Calculations with G0W0@PBE in VASP are used to find, among 15 crystals that contain cadmium, one whose minimum direct gap is 2.08 eV within 0.08 eV. Candidates are taken one at a time. All crystal structures were relaxed beforehand with PBEsol. For every candidate, the mean atomic mass is known in advance:

```
candidate         mean atomic mass (u)
CdZnS2 (P6_3mc)                   60.5
CdTiO3 (Imma)                     41.7
ZnCd2S3 (P3m1)                    64.4
ZnCdSeS (P3m1)                    72.2
CdZnS2 (P-4m2)                    60.5
Mg2ZnCdO4 (P3m1)                  36.3
CaCd2As2 (P-3m1)                  82.9
MgZn2CdO4 (Amm2)                  41.4
ZnCdSe2 (R3m)                     83.9
BaCdFeH6 (F-43m)                  34.6
Cd4Te2SeS (P3m1)                 102.0
CdSiCS (P3m1)                     46.1
MgCdHgSe3 (P3m1)                  95.7
Zn3CdS4 (P3m1)                    54.6
MgCdSeS (Pmm2)                    61.9
```

For crystals that contain cadmium, previous results indicate that the mean atomic mass and the minimum direct gap tend to move in opposite directions, a higher mean atomic mass mostly accompanying a smaller minimum direct gap. The next candidate is chosen with this in mind.

Beginning with MgCdSeS, the result is 2.79 eV. Since the result exceeds the target, CaCd2As2 is chosen next for its higher mean atomic mass of 82.9 u. Its value is 0.81 eV. The last two results, taken on a straight line, point to a mean atomic mass of about 69.4 u. Of those still untried, ZnCdSeS (72.2 u) lies closest, and it gives 1.53 eV. On a straight line through the two latest results, the target corresponds to a mean atomic mass of about 64.0 u. Among the remaining candidates ZnCd2S3 is nearest, with 64.4 u. Its value is 2.13 eV. Being within the tolerance, this crystal satisfies the search, and no further candidates are examined.